## How to tune the minimum direct gap of K3Ta2NbO9 (P4/mmm) through the shear strain between [100] and [001]

At which shear strain between [100] and [001] does the minimum direct gap of K3Ta2NbO9 (P4/mmm) reach 2.172 eV? We allow a tolerance of 0.010 eV and find the answer with PBEsol calculations in the unnamed plane-wave code. We cannot choose any setting we like here. The only ones we can run are 0, +2.25, +4.5 and +6.75 %.

As a starting point we choose 0 %, and the calculation gives 2.220 eV. With +4.5 %, the next run gives 2.091 eV. We chose this setting because the first run, made at one end of the range, gave a value that was too high, which leaves only the settings on one side. A straight line through the last two runs reaches the target at about +1.7 %. The nearest setting available is +2.25 %, and it gives 2.166 eV. This is close enough to the target of 2.172 eV, so the search ends after three runs.